Among 12 crystals that contain iron, which one has a volume per atom of 13.13 Å³, within 0.20 Å³? We calculate the volume per atom one candidate at a time with PBEsol in VASP.

For every candidate the mean atomic mass is already known, and here it is:

| candidate | mean atomic mass (u) |
|---|---|
| LiFeNi3AgO8 (R3m) | 33.9 |
| Ba3Fe2SO5 (P4/mmm) | 57.8 |
| GaFe2BiO6 (R3) | 48.6 |
| Fe6Si (R-3m) | 51.9 |
| Ba2Fe2H2Se2O (I4/mmm) | 62.5 |
| Fe2S3 (R-3c) | 41.6 |
| FeNi3B4 (Pm) | 34.4 |
| TiFeSb2O6 (Pmm2) | 44.3 |
| Fe2NiMo2Si4 (P3m1) | 52.7 |
| FeCoSn2 (P2_1) | 88.0 |
| InFe2O4 (R-3m) | 41.5 |
| FeCo3 (Cmmm) | 58.2 |

We lean on earlier results for crystals that contain iron here, which show that those with a higher mean atomic mass mostly also have a larger volume per atom. Our first pick is Ba3Fe2SO5. It comes out at 16.06 Å³. The result is too high, so a crystal with a lower mean atomic mass comes next: Fe2S3, with a mean atomic mass of 41.6 u. It gives 13.15 Å³. So this is the crystal we were looking for.